**Matching a target net spin moment per atom within crystals of space group Fm-3m**

Among 9 crystals of space group Fm-3m we look for a crystal whose net spin moment per atom is 0.107 μB to within 0.020 μB. Each candidate is calculated separately with PBEsol, using SIESTA 5.4.2. The structures used here come from an earlier relaxation with PBE.

Earlier calculations give the following values of density of states near the Fermi level for the candidates.

<table>
<tr><th>candidate</th><th>DOS within 0.2 eV of the Fermi level (states/eV per atom)</th></tr>
<tr><td>K2NiAgF6</td><td>0.2</td></tr>
<tr><td>AlFe3</td><td>0.9</td></tr>
<tr><td>La2CoSnO6</td><td>0.6</td></tr>
<tr><td>K2MnAgF6</td><td>0.2</td></tr>
<tr><td>Ni3Pt</td><td>1.8</td></tr>
<tr><td>Sr2MgReO6</td><td>0.4</td></tr>
<tr><td>Sr2FeOsO6</td><td>0.6</td></tr>
<tr><td>K2CoAgF6</td><td>1.0</td></tr>
<tr><td>Ni3Pd</td><td>1.8</td></tr>
</table>

Among crystals of space group Fm-3m, earlier results show a common trend: the higher the density of states near the Fermi level, the larger the net spin moment per atom, in most cases. This trend directs the search.

1. The first candidate is Ni3Pd. Its net spin moment per atom comes out as 0.537 μB.
2. This is too high, so a crystal with a lower density of states near the Fermi level is taken next: K2CoAgF6, with 1.0 states/eV per atom. It gives 0.320 μB.
3. The value is too high. Moving to a lower density of states near the Fermi level, we calculate Sr2FeOsO6, whose density of states near the Fermi level is 0.6 states/eV per atom, and obtain 0.537 μB.
4. The result for Sr2FeOsO6 does not follow the rule of thumb, since it is further from the target. The density of states near the Fermi level is only part of the picture, and the search goes on. A candidate with a lower density of states near the Fermi level should bring the value down. The next one is K2NiAgF6, whose density of states near the Fermi level is 0.2 states/eV per atom, and it gives 0.100 μB.

Since this value is within the tolerance of the target, the crystal is the one sought, found after four runs.